# Tuning the lattice parameter c of CdSnO2 (P4/nmm) by pressure

The pressure at which CdSnO2 (P4/nmm) has a lattice parameter c of 8.3159 Å (tolerance 0.0200 Å) is determined from a series of optB88-vdW calculations with CP2K 2026.2. Calculations are available only at 0, 0.5, 1, 1.5 and 2 GPa.

An initial calculation at 2 GPa gives 7.9779 Å.

It is known that pressure usually shortens the lattice parameters. As the value so far is too low, the search continued with 1.5 GPa. The result was 8.0457 Å.

The straight line through the previous two results meets the target at roughly −0.49 GPa, so the next run is at 0 GPa, the closest setting available. It gives 8.3265 Å.

This satisfies the tolerance for the target value 8.3159 Å, and the search ends after three runs.